To find the strain along [1-100] under uniaxial stress at which the mean nearest-neighbour distance of LaLuSc2Se6 (P3m1) comes to 2.75 Å (within 0.01 Å), I ran PBEsol calculations in GPAW 26.7.0. The available runs are at -4.5, -3, -1.5 and 0 %, and computing at any other setting was not possible.

At 0 %, the first calculation comes out at 2.77 Å.
So far the result is too high, and stretching a crystal usually moves its atoms apart. That points to -3 %, and running it gave 2.73 Å.
Drawing a straight line through the last two points puts the target near -1.5 %. At -1.5 %, the closest setting available, the result is 2.75 Å.
With that, the target is met within tolerance and no further runs are needed.

For reference, this table lists every run from the steps above, in order.

| strain (%) | mean nearest-neighbour distance (Å) |
|---|---|
| 0 | 2.77 |
| -3 | 2.73 |
| -1.5 | 2.75 |